### Finding the pressure that gives CaBr2 (rutile) a chosen lattice parameter c

In this search, the setting that changes is the pressure, and the goal is a lattice parameter c of 4.3569 Å for CaBr2 (rutile), within 0.0060 Å. All runs use PBE in SIESTA 5.4.2. Only the following settings can be computed: 0, 1, 2 and 3 GPa.

A first calculation at 0 GPa yields 4.4362 Å. It is known that pressure usually shortens the lattice parameters. Because the result obtained so far is too high, the next run uses 2 GPa, and it yields 4.3569 Å. The target of 4.3569 Å has now been reached closely enough, and the search finishes after two runs.